Search over 8 crystals that contain yttrium for an effective electron mass of 0.34 mₑ, within 0.03 mₑ. Method: LDA. Program: CP2K. One candidate per run. Relaxation of the structures was done earlier, with PBEsol.

Band gap for each candidate, from earlier calculations:

| candidate | structure | band gap (eV) |
|---|---|---|
| YGa4BN6 | P3m1 | 1.63 |
| LaY3O6 | Cm | 3.94 |
| YScN2 | R3m | 2.10 |
| YSc2Al3N6 | C2/m | 0.81 |
| Y3Al2GaIn2N8 | Cm | 1.20 |
| Y3Sc2GaN6 | Cm | 0.31 |
| YSc2AlO6 | R3 | 4.31 |
| YSc2Ga2N5 | I-4m2 | 1.82 |

The choice follows a trend seen in earlier results for crystals that contain yttrium. There, a larger band gap mostly means a larger effective electron mass.

First candidate: YSc2Ga2N5, with 0.81 mₑ. Too high. Next is a crystal with a smaller band gap, Y3Sc2GaN6 at 0.31 eV. Result: 0.22 mₑ. A linear estimate from the last two results gives a band gap of about 0.62 eV. The nearest candidate left is YSc2Al3N6 (0.81 eV). Result: 0.34 mₑ. This is the crystal searched for. The search ends.